### Finding the strain along [11-20] under uniaxial stress at which ZnGeO3 (R3c) reaches a target mean nearest-neighbour distance

The question is which strain along [11-20] under uniaxial stress gives ZnGeO3 (R3c) a mean nearest-neighbour distance of 1.8950 Å, with a tolerance of 0.0005 Å. r2SCAN calculations in the unnamed plane-wave code settle it. The choice is limited to -2, -1, 0, +1 and +2 %, since calculations are possible at these settings and at no others.

Starting at 0 %, the result is 1.8922 Å. It is known that stretching a crystal usually moves its atoms apart. Because the current value is too low, the next run used +1 % and obtained 1.8935 Å. The last two runs, joined by a straight line, point to about +2.2 %. At +2 %, the nearest available setting, the result is 1.8948 Å. Since the result is within the tolerance, the search ends.